Target: a band gap of 3.46 eV, give or take 0.10 eV. Candidates: 12 crystals that contain aluminium. Method: MS2 in GPAW, one crystal per run. All structures were first relaxed with LDA. The calculations here then started from them. The mean atomic mass is known for all candidates. Here it is:

```
candidate,structure,mean atomic mass (u)
Al3Ga5Sb3As2N3,P3m1,61.7
AlB3P4,P-43m,22.9
AlN,wurtzite,20.5
AlCuSe2,I-42d,62.1
ZnAlGaS4,I-4,41.5
AlAs,wurtzite,51.0
NbAlRu2,P4/mmm,80.5
AlCu2BSe4,I-4,60.1
ZnAlBiS4,I-4,61.4
Al2GaInS6,Cm,43.1
AlGaSbAs,P3m1,73.3
Al3Ga5As5N3,P3m1,52.9
```

Among crystals that contain aluminium, a higher mean atomic mass has mostly gone with a smaller band gap in earlier results, so the search uses that.

The first crystal calculated is NbAlRu2. Result: 0.00 eV. Since that is too low, we pick a crystal with a lower mean atomic mass, namely ZnAlGaS4 at 41.5 u. It gives 3.45 eV. That settles it. This crystal is the one looked for.